Biaxial strain in the plane normal to [001] needed to reach a target pressure for WSe2 (P6_3/mmc)

Sought here is the biaxial strain in the plane normal to [001] that gives WSe2 (P6_3/mmc) a pressure of 5.39 GPa within 0.20 GPa. The values come from PBE+D3(BJ) in the unnamed code. Runs are possible only at -3, -2.4, -1.8, -1.2 and -0.6 %.

The search begins at -2.4 %, with a result of 4.11 GPa.

So far the result is too low. Because stretching a crystal lowers the pressure in it, the search turns to -3 %. The run there gives 5.27 GPa. This falls within the tolerance, so the search for 5.39 GPa ends with two runs.